### A screen of crystals of space group I-4 by mean nearest-neighbour distance

The target is a mean nearest-neighbour distance of 2.43 Å, within 0.03 Å. There are 9 crystals of space group I-4 to choose from. Candidates are calculated one by one, using PET-MAD-S 1.6 in UPET 0.3.1. For each candidate, the mean atomic mass is known in advance. It is shown below.

| candidate | mean atomic mass (u) |
|---|---|
| Li8PH2N | 8.5 |
| Ga2CdTe4 | 108.9 |
| AlIn2BN4 | 40.4 |
| GaPO4 | 27.4 |
| VZn2BAs4 | 61.5 |
| Ag2HgGeS4 | 77.2 |
| AlPO4 | 20.3 |
| KLaZrTiO6 | 41.3 |
| BPO4 | 17.6 |

Among crystals of space group I-4, a higher mean atomic mass mostly goes with a larger mean nearest-neighbour distance. Earlier results show this. We use it to pick the next candidate.

VZn2BAs4 is calculated first. The result is 2.22 Å. That is too low. So the next crystal should have a higher mean atomic mass. The choice is Ag2HgGeS4, with a mean atomic mass of 77.2 u. It gives 2.36 Å. This lies below the target. A higher mean atomic mass should help. Ga2CdTe4 is taken next, with a mean atomic mass of 108.9 u. The result is 2.67 Å. The search ends here without a match. The results so far and the guiding rule place the wanted mean atomic mass between 77.2 u and 108.9 u. No untried candidate falls in that range. The closest result came from Ag2HgGeS4, with 2.36 Å.